I have 13 crystals of space group C2/m to choose from, and I want one with a density of 6.9 g/cm³ within 0.1 g/cm³. I compute the density for one candidate at a time, with rev-vdW-DF2 in VASP. The mean atomic mass of each candidate is already known and is listed below.

```
candidate	mean atomic mass (u)
FeTe2C2N2	52
ZrMo2O8	37
HfTiSe3S	83
Ca2Si2Te3S3	62
HfCl3	71
BSbN2	40
CoCuTe3	101
MoSn2Te6	122
FeC2N2O2	20
GaTe	99
SnH4N2F2	21
HfSeS	97
GaB2N3	22
```

I used a trend from earlier results for crystals of space group C2/m. Those with a higher mean atomic mass mostly also have a higher density.

Starting with FeC2N2O2, I get 2.7 g/cm³ for the density.

Since the result is too low, I moved to MoSn2Te6, whose mean atomic mass is higher at 122 u. The result is 6.9 g/cm³.

This crystal is the one that matches the target of 6.9 g/cm³, so the search is complete.